For MgAl2C2 (P-3m1), we look for the strain along [11-20] under uniaxial stress at which the c-axis lattice thermal conductivity at 300 K equals 14.1 W/(m K) to within 0.1 W/(m K). Each run uses PET-OMat-S in UPET 0.3.1. Only the settings -3, -2, -1 and 0 % can be computed, and the search is restricted to them.

We start at 0 % and obtain 14.5 W/(m K). Run one was made at the edge of the available settings. Its value was too high, which leaves settings on one side only. Setting -2 % comes next and gives 13.6 W/(m K).

The straight line through the last two results meets the target at roughly -0.9 %. Running at the nearest setting, -1 %, gives 13.9 W/(m K). No setting meets the tolerance. The target of 14.1 W/(m K) lies between the results for -1 % and 0 %, which are neighbouring settings, but neither is close enough. The nearer one is -1 %, with 13.9 W/(m K). A straight line between the two results reaches the target at about -0.7 %.